Formation energy of crystals of three elements: search for a set value

Target: a formation energy of −2.6852 eV/atom within 0.1000 eV/atom. Candidates: 13 crystals of three elements. Calculations: MACE-MPA-0, MACE, one at a time. The table lists the mean nearest-neighbour distance of each candidate as obtained in earlier calculations.

| candidate | mean nearest-neighbour distance (Å) |
|---|---|
| Cr8CN3 (C222) | 1.9226 |
| Zn4TeS3 (Cm) | 2.4035 |
| Zr2CoP (P2_1/m) | 2.5008 |
| HfGeO4 (Amm2) | 1.8026 |
| SrZnH4 (P4/mmm) | 2.1437 |
| Ta2NbC3 (Pmc2_1) | 2.1761 |
| Al2AsP (R-3m) | 2.5585 |
| VW2Ge6 (C2/m) | 2.6823 |
| LiSnP (P4/nmm) | 2.5163 |
| Pd6Si2Ge (P-62m) | 2.4862 |
| CeAsO4 (I4_1/a) | 1.8583 |
| Nb4CN3 (Fmm2) | 2.2316 |
| GaInBi2 (P3m1) | 2.8193 |

The choice is guided by earlier results for crystals of three elements, in which those with a larger mean nearest-neighbour distance mostly also have a higher formation energy.

1. Starting with LiSnP, the formation energy comes out as −0.0885 eV/atom.
2. Above the target, so the choice moves to a smaller mean nearest-neighbour distance. HfGeO4 (1.8026 Å) gives −2.6279 eV/atom.

The target is −2.6852 eV/atom, and this crystal meets it. Total: two runs.